For TiN (rock salt), we look for the strain along [110] under uniaxial stress at which the transverse strain equals -0.298 % to within 0.030 %. Each run uses GFN1-xTB in tblite 0.8.0. We can run the calculation at -1, -0.5, +0.5 and +1 %, but not at any other setting.

The search begins at -0.5 %, which gives 0.156 %. The value so far is too high. Since a crystal that is stretched in one direction usually shrinks across it, the next run moves to +1 %. It gives -0.309 %.

This is within the tolerance, so the search stops here. An interpolation between the runs puts the exact value of -0.298 % at about +0.965 %.